The task is to find the strain along [0001] under uniaxial stress at which Sc2GaInO6 (P-3m1) has a uniaxial stress of -1.57 GPa, to within 0.30 GPa. Each run uses PBE in Quantum ESPRESSO. Runs can only be done at -1.5, -0.75, +0.75 and +1.5 %. Nothing in between is available.

A first run at +1.5 % gives a value of 3.25 GPa.

So far the result is too high. It is known that more stretching needs more tensile stress. This points to +0.75 % as the next setting, and it gives 1.61 GPa.

A straight line through the two latest runs crosses the target at about -0.70 %. The run at -0.75 %, nearest to this, gives -1.69 GPa.

That is close enough to the target of -1.57 GPa, so the search stops here after three runs.